## Adjustment of biaxial strain in the (001) plane to obtain a given strain normal to the plane in SrTiO3 (cubic perovskite)

This section determines the biaxial strain in the (001) plane at which the strain normal to the plane of SrTiO3 (cubic perovskite) reaches 0.490 %, within 0.090 %. The question is answered by calculations with PET-OMAD-S in UPET. For this purpose, computations are limited to the values -1.6, -0.8, +0.8 and +1.6 %.

The search begins at -1.6 %, where the result is 1.004 %. The result so far is too high. The relation that a crystal that is stretched in a plane usually gets thinner across it determines the side on which the search continues, and the calculation at +0.8 % yields -0.457 %. A straight line fitted to the last two values meets the target at approximately -0.76 %. The run at -0.8 %, the setting closest to this estimate, returns 0.491 %. With this result the target of 0.490 % is met within the tolerance, and the search is complete.